# Finding a crystal with a set elastic constant C12 among crystals of four elements

We have 11 crystals of four elements and want one with an elastic constant C12 of 45 GPa, allowing 2 GPa. Calculations with PBE in Quantum ESPRESSO are made for one candidate at a time.

Earlier calculations have already provided the volume per atom for all candidates. They are collected in the following table.

| candidate | structure | volume per atom (Å³) |
|---|---|---|
| YAl2InN4 | P-42m | 13.638 |
| GaInCdSe4 | I-4 | 28.182 |
| ZnBeCdS3 | P3m1 | 20.002 |
| CaAg2IN | P4/mmm | 20.788 |
| Na2LiAlF6 | Fm-3m | 11.221 |
| Li2WGeO6 | R-3 | 9.813 |
| HgSiPN | P3m1 | 17.723 |
| Na2TaNbO6 | Fm-3m | 12.587 |
| Al6Cd4SO12 | I-43m | 15.573 |
| CsLiTeO4 | I-4 | 21.321 |
| AlGaAg2O4 | P-3m1 | 11.950 |

We let earlier results for crystals of four elements guide the choice. In those, a larger volume per atom mostly came with a lower elastic constant C12.

We begin with Al6Cd4SO12, for which the calculation gives 78 GPa.

The result is above the target. We therefore try CsLiTeO4, with a larger volume per atom of 21.321 Å³, and obtain 16 GPa.

By a straight-line estimate, we want a volume per atom of about 18.632 Å³. The remaining candidate closest to this is HgSiPN, at 17.723 Å³, and it gives 51 GPa.

The last two results, joined by a straight line, reach the target at a volume per atom of roughly 18.340 Å³. ZnBeCdS3, with 20.002 Å³, is the nearest candidate left, and its result is 44 GPa.

This value is within the tolerance, so this crystal is the one we wanted.